Goal: a mean nearest-neighbour distance of 2.58 Å, within 0.02 Å, among 9 crystals that contain mercury. Candidates are calculated singly with r2SCAN in VASP. Known values of the mean atomic mass for the candidates are listed here.

<table>
<tr><th>candidate</th><th>mean atomic mass (u)</th></tr>
<tr><td>Hg4TeSeS2 (P3m1)</td><td>134.1</td></tr>
<tr><td>GaCuHg2S4 (Aem2)</td><td>82.8</td></tr>
<tr><td>Zn3CdHgSe5 (Imm2)</td><td>90.4</td></tr>
<tr><td>InHgPt (R3m)</td><td>170.2</td></tr>
<tr><td>CdHgPbTe2Se (Cm)</td><td>142.4</td></tr>
<tr><td>Ba4ZnCu2HgO8 (I4/mmm)</td><td>66.9</td></tr>
<tr><td>Hg4Se3S (P3m1)</td><td>133.9</td></tr>
<tr><td>CdHgS2 (Pmc2_1)</td><td>94.3</td></tr>
<tr><td>ScHgF4 (R-3m)</td><td>53.6</td></tr>
</table>

Among crystals that contain mercury, a higher mean atomic mass mostly goes with a larger mean nearest-neighbour distance, as earlier results show. The search uses this to pick candidates.

We start with Ba4ZnCu2HgO8 and obtain 2.11 Å.

The value falls short of the target. A crystal with a higher mean atomic mass is next, CdHgPbTe2Se with 142.4 u, and it gives 2.77 Å.

A straight line through the last two points reaches the target at a mean atomic mass near 120.7 u. Closest among the rest is Hg4Se3S, with 133.9 u, giving 2.64 Å.

This is too high, so the next candidate has a lower mean atomic mass: CdHgS2, at 94.3 u. It gives 2.55 Å.

Outcome of the search: no crystal found. The guiding rule, applied to the data collected, narrows the mean atomic mass of the wanted crystal to the range from 94.3 u to 133.9 u. No candidate left untried has a mean atomic mass inside it. Closest so far: CdHgS2, at 2.55 Å.